Using PBE+D3(BJ) in GPAW 26.7.0, the band gap is calculated candidate by candidate until one of the 11 crystals that contain selenium comes within 0.050 eV of 1.073 eV. All structures were first relaxed with PBEsol, and these relaxed structures were used here. For each candidate, the table gives the mean atomic mass, which is known beforehand.

| candidate | mean atomic mass (u) |
|---|---|
| CdHgSeS (P3m1) | 106 |
| MgZnCd2Se4 (P3m1) | 79 |
| Mg2TeSe (R-3m) | 64 |
| Lu2CdSe4 (spinel) | 111 |
| Ga2In2SeS3 (Pm) | 68 |
| MgZn3Se4 (I-42m) | 67 |
| AlGaIn2SeS3 (Pm) | 63 |
| CdAu2SnSe4 (I-42m) | 118 |
| GaAgTeSe (P3m1) | 96 |
| Zn4Hg2Te3Se3 (P3m1) | 107 |
| AgSe (C2/c) | 93 |

Guided by earlier results for crystals that contain selenium, the search assumes that a higher mean atomic mass mostly means a smaller band gap.

The search begins with Ga2In2SeS3, which gives 1.149 eV. With the result too high, MgZnCd2Se4 follows, having a higher mean atomic mass of 79 u. It gives 1.057 eV. Here the search is complete. This is the crystal that matches 1.073 eV.